This search goes through 10 crystals that contain indium looking for a minimum direct gap of 1.105 eV within 0.050 eV. The minimum direct gap of each candidate comes from a separate rSCAN calculation in GPAW.

The table below lists the volume per atom of each candidate, taken from earlier calculations.

```
candidate  structure  volume per atom (Å³)
In3AsP2         P3m1                 26.53
AlIn2As3       I-4m2                 26.40
InAlN2          P3m1                 12.88
InN        rock salt                 12.56
InP         wurtzite                 25.63
KInS2           R-3m                 23.84
Al2GaInN4       P3m1                 11.92
GaIn2As3       I-4m2                 26.49
InBN2            R3m                 10.47
AlInAsP         Pmm2                 24.09
```

In earlier results for crystals that contain indium, the minimum direct gap was mostly smaller where the volume per atom was larger. We use that to pick the next candidate. To begin, we calculate AlInAsP and obtain 1.551 eV. Too high, so we pick a candidate with a larger volume per atom. In3AsP2 has 26.53 Å³ and gives 0.587 eV. The last two results, joined by a straight line, point to a volume per atom near 25.22 Å³. Running InP, whose volume per atom of 25.63 Å³ is the nearest among those left, gives 1.079 eV. Since the value is within the tolerance, this is the crystal the search was meant to find.